A search over strain along [001] under uniaxial stress for a chosen density of Al5In (P2/m)

To find the strain along [001] under uniaxial stress at which Al5In (P2/m) had a density of 3.707 g/cm³, within 0.004 g/cm³, a series of PBE calculations was run in VASP. Only the settings -1.2, 0, +1.2 and +2.4 % were available for the runs.

A first run was made at 0 % and gave 3.764 g/cm³.

Because stretching a crystal usually lowers its density, and the value obtained so far was too high, the appropriate next setting was +2.4 %. It gave 3.706 g/cm³.

This was within the tolerance, and the search ended there.

According to an interpolation between the runs, exactly 3.707 g/cm³ corresponded to about +2.36 %.